**Minimum direct gap of Si2GeO6 (C222) as a function of pressure**

The question is this. At what pressure does the minimum direct gap of Si2GeO6 (C222) reach 4.830 eV, within 0.008 eV? We answer it with PBEsol calculations in Quantum ESPRESSO. Only a fixed set of settings is allowed: 0, 2, 4, 6 and 8 GPa.

We start at 0 GPa. The result is 4.653 eV.

The first setting was the outermost one available. Its value was too low. So the remaining choices all lie on one side. We try 4 GPa next and obtain 4.791 eV.

A linear estimate from the last two points puts the target near 5.1 GPa. We run at 6 GPa, the closest setting on offer, and get 4.831 eV.

This meets the target of 4.830 eV. We stop here.